Calculations with PBEsol in Quantum ESPRESSO 7.5 were used to find the strain along [001] under uniaxial stress at which GaAl3N4 (P-4m2) has an elastic constant C12 of 42.8 GPa, within 0.6 GPa. The calculations are limited to 0, +1, +2 and +3 %.

A first calculation at 0 % yielded 47.3 GPa. The search began at an extreme setting. That run gave a value above the target. All remaining candidates therefore lie on one side. The next run, at +2 %, gives 38.9 GPa.

From the last two runs, a linear estimate puts the target at about +1.1 %. The run at the nearest setting, +1 %, yielded 42.9 GPa. This lies within the tolerance of the target value. No further runs are needed.